# Tuning the Poisson's ratio of Pt (fcc) by share of Pt replaced by Ag

This study addressed the share of Pt replaced by Ag required for a Poisson's ratio of 0.365 in Pt (fcc), within 0.001. The Poisson's ratio was calculated with PBEsol using VASP. Only the settings 0, 50, 75 and 100 % were available for the calculations.

The first run, at 75 %, gave 0.378.

As the value lay above the target and its dependence on the setting was not yet known, a second point at 100 % was calculated. It gave 0.365. With this value within the tolerance, the search ended.